We look for the pressure that brings the change in volume per atom of LaFeBi2O6 (R3) to -15.5 %, allowing a deviation of 0.5 %. The runs are PET-OMat-S calculations carried out in UPET. Calculations are available only at 5, 10, 15 and 20 GPa, so the answer has to be chosen from among these settings.

The search opens with a run at 10 GPa, which gives -9.5 %. Since the result is too high and a single point gives no direction, a second run at 15 GPa is needed. It yields -13.0 %. A straight line through the last two runs reaches the target at about 18.6 GPa. The nearest available setting is 20 GPa, which gives -15.7 %. With this result inside the tolerance, the search is finished.